## Solution sheet: formation energy of crystals that contain titanium

The candidates are 9 crystals that contain titanium. The goal is a formation energy of -0.945 eV/atom, within 0.040 eV/atom. We calculate the formation energy of one candidate after another, with PET-MAD-S 1.6 in UPET. Earlier calculations give the mean nearest-neighbour distance of each candidate. The table lists them.

| candidate | mean nearest-neighbour distance (Å) |
|---|---|
| Ti2W3CN4 (P3m1) | 2.1442 |
| Ti6AuIr (Pm-3) | 2.5599 |
| Ti7Nb2 (P-6m2) | 2.7186 |
| TiTaC2 (R-3m) | 2.1942 |
| ZrTi2VSi8 (Amm2) | 2.4823 |
| TiAl4Cu (I4/mmm) | 2.6239 |
| Hf2TiNb4N7 (Imm2) | 2.1740 |
| RbTiCuN2 (P-4m2) | 2.2035 |
| TiWN (P4/nmm) | 2.1808 |

The rule for crystals that contain titanium is simple. A larger mean nearest-neighbour distance mostly comes with a higher formation energy. So mean nearest-neighbour distance guides the search. The first candidate is RbTiCuN2. Its formation energy comes out as -0.678 eV/atom. That is too high. So a crystal with a smaller mean nearest-neighbour distance is next: Ti2W3CN4, with 2.1442 Å. It gives -0.918 eV/atom. This is the crystal we were looking for.